The question was which of 13 crystals of space group P-4m2 has a band gap of 1.178 eV, within 0.060 eV. The band gap had to be calculated with PBEsol in Elk 10.4.9 for one candidate at a time. For the structures themselves, I relied on an earlier relaxation with PBE.

For all candidates the mean atomic mass was already available, as follows:

| candidate | mean atomic mass (u) |
|---|---|
| Ga4Sb2AsP | 78.5 |
| Al4AsP3 | 34.5 |
| GaInP2 | 61.6 |
| LaNbO4 | 49.3 |
| MnHgTe2 | 127.7 |
| InAlSb2 | 96.3 |
| Al2AsP | 40.0 |
| AlInBi2 | 139.9 |
| Cd2TeS | 96.1 |
| B2PN | 16.7 |
| YTaO4 | 55.6 |
| AlInP2 | 50.9 |
| InAuP2 | 93.4 |

Earlier results for crystals of space group P-4m2 show that those with a higher mean atomic mass mostly have a smaller band gap. I used this to guide the choice of candidates.

Starting with Al4AsP3, I obtained a band gap of 1.288 eV. As the value was too high, I moved to Al2AsP, whose mean atomic mass of 40.0 u is higher. It gave 1.148 eV. That result identifies the crystal I was looking for, and no further candidates were examined.